At which strain along the line at right angles to a shortest lattice vector under uniaxial stress does the mean nearest-neighbour distance of GeBi2Te2S2 (single layer) reach 2.851 Å, within 0.001 Å? We answer this with PET-OMat-S calculations in UPET 0.3.1. The available runs cover 0, +0.8, +1.6 and +3.2 % and no other settings.

The search begins at +1.6 %, with a result of 2.853 Å.
Too high, and with only one run the right direction is unclear, so we probe +0.8 %, which returns 2.856 Å.
Since the last step led away from the target, the next run goes to the opposite side, at +3.2 %, and returns 2.847 Å.
Between +1.6 % and +3.2 % there is no further setting, and the target of 2.851 Å sits between their results. Neither is within the tolerance. The search reports +1.6 % as the closest, at 2.853 Å, and estimates by a straight line that the target lies near +2.13 %.